Among 13 films with (100) faces that contain selenium, one with an ionisation energy of 5.35 eV, within 0.05 eV, is sought. Candidates are calculated one at a time with PBEsol in the unnamed plane-wave code.

Values of band gap for the candidates, taken from earlier calculations:

```
candidate          crystal structure                     film  band gap (eV)
Zn5TeSe4(100)                  I-4m2                    4.1 Å            2.0
Sn2Pb3Te4Se(100)                I4mm                    8.9 Å            0.4
Zn5TeSe2S2(100)                 Imm2                    8.0 Å            1.5
Cd5Te3Se2(100)                 I-4m2                    9.0 Å            1.2
CdHg2Se2S(100)                Cmc2_1                    6.4 Å            1.5
InAgSe2(100)                  P4/nmm                    7.9 Å            0.2
Mg2ZnSe2S(100)                Cmc2_1                    6.2 Å            2.6
Pb7Se2S5(100)                   C2/m                    8.2 Å            1.0
Zr5Ti5Se2O18(100)                  –  10 Å, Se at the surface            2.1
Cd4HgTe4Se(100)                 Imm2                    9.1 Å            1.2
Zn4CdTe4Se(100)                 Imm2                    4.3 Å            2.3
Cs2NbCuSe4(100)                 Fddd                    5.7 Å            0.2
Zn4BeTe2Se3(100)                Imm2                    6.1 Å            1.3
```

Earlier results for films with (100) faces that contain selenium show that a larger band gap mostly goes with a higher ionisation energy. This guides the choice among the candidates.

The first candidate is Mg2ZnSe2S(100), with an ionisation energy of 5.84 eV.

Too high. Next is Zn5TeSe4(100), whose band gap is smaller at 2.0 eV, giving 5.36 eV.

The result is within the tolerance, and this crystal is the one sought.